At which biaxial strain in the (001) plane does the volume per atom of Ga4Sb2AsP (Cm) reach 24.908 Å³, within 0.050 Å³? We answer this with calculations using PBE in VASP. Only the following settings can be used in a run: -3, -2, -1 and 0 %.

We start at -2 %. The result is 25.223 Å³. At this point the result is too high. It is known that stretching a crystal usually gives it more volume. Applying this, the next setting is -3 %, and the run gives 24.888 Å³. This is within the tolerance, so the search ends. An interpolation between the runs places exactly 24.908 Å³ at about -2.94 %.